Screening sheets that contain platinum for a chosen electron affinity

Out of 9 sheets that contain platinum, which one has an electron affinity of 5.26 eV within 0.04 eV? Candidates are calculated one at a time with PBE+D3(BJ) in VASP to answer this. From earlier calculations, the mean nearest-neighbour distance of each candidate is already known:

| candidate | form | mean nearest-neighbour distance (Å) |
|---|---|---|
| PtSnSe2S2 | single layer | 2.4799 |
| NiPtO4 | 2 layers | 1.9270 |
| Pt5Se8S2 | single layer | 2.4723 |
| HfPtS4 | single layer | 2.4428 |
| PtS2 | parallel, S over Pt | 2.3881 |
| Pt3Se4S2 | 2 layers | 2.4573 |
| Pt3SnS8 | 2 layers | 2.4095 |
| PtSe2 | parallel, Se over Pt | 2.5159 |
| Zr2PtSnS8 | single layer | 2.4721 |

For sheets that contain platinum, earlier results show that the electron affinity is mostly smaller where the mean nearest-neighbour distance is larger, so the search follows that trend.

1. For the first candidate, Pt3Se4S2, the calculated electron affinity is 4.61 eV.
2. The result is too low, so a crystal whose mean nearest-neighbour distance is smaller comes next. That is PtS2 (2.3881 Å), which gives 4.67 eV.
3. As the result lies below the target, the search continues with NiPtO4, where the mean nearest-neighbour distance is smaller at 1.9270 Å, and obtains 6.79 eV.

Unfortunately this one ends without a hit. Every result so far, read together with the rule that steered the search, points to a mean nearest-neighbour distance between 1.9270 Å and 2.3881 Å, and none of the candidates we haven't tried yet lies in that range. For the record, PtS2 came closest to 5.26 eV with 4.67 eV.